Using PBEsol in the unnamed plane-wave code, I searched 14 crystals that contain oxygen for a density of 6.83 g/cm³, within 0.30 g/cm³, one calculation at a time.

The mean atomic mass is already known for all candidates, as listed here:

| candidate | mean atomic mass (u) |
|---|---|
| AgNbO3 (cubic perovskite) | 49.75 |
| Al2O3 (Pnnm) | 20.39 |
| ZrSiO (P4/nmm) | 45.10 |
| KCdCO3F (P-6m2) | 32.93 |
| MgO (R-3m) | 20.15 |
| RuO2 (rutile) | 44.36 |
| Si3O (P6_322) | 25.06 |
| Ta2SeO (P4/mmm) | 114.22 |
| Hf3TiO8 (Pm-3m) | 59.28 |
| HgO (P3_121) | 108.29 |
| In2O3 (corundum) | 55.53 |
| CoAgO2 (P6_3/mmc) | 49.70 |
| Tl2O (antifluorite) | 141.59 |
| Mg2ZnO3 (P-3m1) | 27.00 |

Earlier results for crystals that contain oxygen show that those with a higher mean atomic mass mostly have a higher density, and I used this to guide my choice.

I began with Mg2ZnO3 and got 4.73 g/cm³. The result is below the target, so I picked AgNbO3, whose mean atomic mass is higher at 49.75 u. It gives 6.70 g/cm³. So this is the crystal the search was meant to find.